We seek the biaxial strain in the (001) plane for which the calculated volume per atom of NbRuPb2O6 (P4/mmm) equals 13.045 Å³ within 0.020 Å³. All runs use PBE in VASP. Only the settings -2.25, -1.5, -0.75 and 0 % can be computed.

The first run, at 0 %, gives 13.173 Å³. The current value is too high, and stretching a crystal usually gives it more volume. Accordingly, -0.75 % is chosen next. It gives 13.038 Å³. The target is reached at -0.75 %, with 13.038 Å³, after two runs in total. Linear interpolation between the runs places the exact value 13.045 Å³ at roughly -0.711 %.